Target mean nearest-neighbour distance among crystals of four elements

Among 13 crystals of four elements, we look for one with a mean nearest-neighbour distance of 2.2493 Å within 0.0300 Å. The mean nearest-neighbour distance is calculated for one candidate at a time with PET-MAD-S 1.6+D3(BJ) in UPET 0.3.1. The candidates and their known mean atomic masses are listed below.

\begin{tabular}{lr}
\hline
candidate & mean atomic mass (u) \\
\hline
Si3GeSnC3 (Cm) & 38.95 \\
Bi2BrClO2 (P4mm) & 94.22 \\
AlGaIn3Sb5 (Cm) & 105.00 \\
In2Ag2TeSe3 (C2) & 101.24 \\
Ca2ZrSnO6 (Fm-3m) & 38.61 \\
GaIn2As2N (I-4m2) & 77.20 \\
CdCu2GeTe4 (Fmm2) & 102.82 \\
YSc2InN4 (Cccm) & 43.71 \\
AlAgSeS (Cc) & 61.47 \\
AlBPN (P-6m2) & 20.69 \\
AlGa6InN8 (Cm) & 42.01 \\
Ga12Te9SeS2 (P31m) & 88.67 \\
YSc2InN4 (I-4m2) & 43.71 \\
\hline
\end{tabular}

The choice of candidates is guided by earlier results for crystals of four elements. In these, the mean nearest-neighbour distance is mostly larger when the mean atomic mass is higher. Candidate 1 is In2Ag2TeSe3. Its mean nearest-neighbour distance is 2.6285 Å. The result is above the target. A lower mean atomic mass is chosen next: AlAgSeS, with 61.47 u, which gives 2.3537 Å. Since the value is too high, YSc2InN4 (Cccm) is taken next for its lower mean atomic mass of 43.71 u. The result is 2.2630 Å. This crystal meets the target within the tolerance. The search is complete.